Calculations with PBE, run in CP2K, were set up to find the biaxial strain in the (10-10) plane at which the minimum direct gap of AlGa2InO6 (P-3m1) reached 1.900 eV, give or take 0.010 eV. Only a fixed set of settings was available for the simulations: -1.5, -0.75, 0, +0.75 and +1.5 %.

At -1.5 %, the starting point, the result was 2.003 eV. The first run had used the setting at one end of the range, and its value came out too high. That left only settings on one side, so the next run used -0.75 %, which gave 1.956 eV.

A linear estimate from the last two runs put the target near +0.14 %, so the run was made at 0 %, the closest setting available. It gave 1.903 eV. The search stopped at 0 %, where the value of 1.903 eV met the target. It had taken three runs.